Question: at which share of Al replaced by Sc does the longitudinal speed of sound of AlN (zinc blende) reach 8.074 km/s, within 0.100 km/s? Calculations with PET-OMat-S in UPET 0.3.1 are used to answer it. Runs are available only at 0, 25, 50, 75 and 100 %.

First, at 100 %: 7.819 km/s. The first run used the setting at one end of the range, and its value came out too low. Only settings on one side remain, so 50 % is next. It gives 8.541 km/s. The next setting comes from a straight line through the last two runs, which hits the target at roughly 82 %. Nearest available is 75 %, with 8.110 km/s. This lies within tolerance of the target of 8.074 km/s, and the search ends after three runs.